A search for a set mean nearest-neighbour distance across crystals of space group Amm2 that contain oxygen

The task is to find which of 12 crystals of space group Amm2 that contain oxygen has a mean nearest-neighbour distance of 2.151 Å, within 0.009 Å. We calculate the mean nearest-neighbour distance one candidate at a time with SevenNet-l3i5 in SevenNet 0.13.0.

The mean atomic mass is known beforehand for each candidate:

| candidate | mean atomic mass (u) |
|---|---|
| TiGe2SnO6 | 40.8 |
| KScTi2O6 | 27.6 |
| Hf3NbO8 | 63.0 |
| Ba3Ti2PbO9 | 57.3 |
| SrHf2SnO6 | 65.9 |
| CaTi2PbSO5 | 45.5 |
| CaTi2PbSeO5 | 50.2 |
| CaTi2PbTeO5 | 55.1 |
| CrMoTeO9 | 35.0 |
| Ba2TiSnO6 | 53.7 |
| KLaHf2O6 | 63.1 |
| SrCaIr2O6 | 60.8 |

For crystals of space group Amm2 that contain oxygen, earlier results link a higher mean atomic mass to a larger mean nearest-neighbour distance in most cases, and the search follows this trend.

The first calculation, for CaTi2PbSO5, returns a mean nearest-neighbour distance of 2.035 Å.

That is too low, so the next candidate has a higher mean atomic mass: Ba3Ti2PbO9, at 57.3 u. It gives 2.149 Å.

That value meets the target, which identifies this crystal and ends the search.